Candidates are drawn from 11 crystals of three elements, and for each in turn the maximum zone-centre phonon frequency without LO shift is calculated with PET-OMat-S in UPET. The aim is a value of 576.23 cm⁻¹, within 20.00 cm⁻¹. The table below lists the bulk modulus for each candidate, taken from earlier calculations.

\begin{tabular}{lr}
\hline
candidate & bulk modulus (GPa) \\
\hline
HfV5N6 (P-6m2) & 308.3 \\
Pb7Te2S5 (C2/m) & 45.2 \\
HfMn6Ga6 (P6/mmm) & 108.9 \\
Y2Se2S (P-6m2) & 56.0 \\
Ga3In2Sb5 (R3m) & 39.8 \\
Ru4Ge3Pb (R3) & 151.1 \\
Zr2FeAu3 (R-3m) & 138.6 \\
Hf2W3N5 (P-6m2) & 305.6 \\
Si3Ge3Sn2 (Pm) & 57.7 \\
Zn2PbN2 (P2/m) & 57.6 \\
GeSeS (Imma) & 43.8 \\
\hline
\end{tabular}

Among crystals of three elements, a higher bulk modulus has mostly gone with a higher maximum zone-centre phonon frequency without LO shift in earlier results, and the choice is guided by this.

The first calculation, for Si3Ge3Sn2, yields 404.23 cm⁻¹.

With the result below the target, Ru4Ge3Pb follows, having a bulk modulus of 151.1 GPa, which is higher. Its result is 262.62 cm⁻¹.

The value for Ru4Ge3Pb departs from the target rather than approaching it, so the bulk modulus is only a partial guide. With the result below the target, HfV5N6 follows, having a bulk modulus of 308.3 GPa, which is higher. Its result is 682.88 cm⁻¹.

The value lies above the target, so Hf2W3N5, whose bulk modulus of 305.6 GPa is lower, is calculated next, giving 579.76 cm⁻¹.

With the target of 576.23 cm⁻¹ met within the tolerance, the search ends here, after four runs, with this crystal.